### Finding a crystal with a chosen surface energy among films that contain sulfur

Among 15 films that contain sulfur, we want the one that reaches a surface energy of 0.611 J/m², within 0.040 J/m². We compute the surface energy with LDA in VASP, one crystal after another. Earlier calculations already give the mean nearest-neighbour distance of each candidate, so we list them here.

| candidate | crystal structure | film | mean nearest-neighbour distance (Å) |
|---|---|---|---|
| SeS(001) | P4/mmm | 13.7 Å | 2.5825 |
| Ag3AuS2(0001) | R32 | 5.5 Å | 2.2809 |
| Zn5TeS4(100) | I-4m2 | 7.7 Å | 2.2857 |
| Mg3ZnS4(110) | P4/mmm | 7.6 Å | 2.4728 |
| IrSbS(010) | Pmn2_1 | 9.8 Å | 2.3891 |
| ZnS(11-20) | R3m | 5.6 Å | 2.2417 |
| BaS(110) | rock salt | 8.9 Å | 2.9954 |
| PbS(001) | rock salt | 14.6 Å | 2.8033 |
| PdS2(010) | Pbca | 8.4 Å | 2.1370 |
| Zn4SeS3(11-20) | P3m1 | 5.7 Å | 2.2609 |
| MgZn2S3(010) | Cm | 11.5 Å | 2.2888 |
| VTl2CS(11-20) | P-6m2 | 6.8 Å | 2.3409 |
| Au4S3O3(100) | C2 | 17.1 Å | 2.0888 |
| Mg2SeS(11-20) | R3m | 10.1 Å | 2.4147 |
| Na2S(110) | antifluorite | 11.3 Å | 2.7187 |

Earlier results for films that contain sulfur show that those with a larger mean nearest-neighbour distance mostly have a lower surface energy. We use that to pick which candidate to try.

The first candidate is VTl2CS(11-20), which gives 0.428 J/m². Since we're below the target, we try ZnS(11-20), with its smaller mean nearest-neighbour distance of 2.2417 Å. It gives 0.655 J/m². If we draw a straight line through the last two points, the target sits near a mean nearest-neighbour distance of 2.2609 Å. The closest remaining candidate is Zn4SeS3(11-20), at 2.2609 Å, and it gives 0.584 J/m². So Zn4SeS3(11-20) is our answer, with 0.584 J/m². It takes three runs to get there.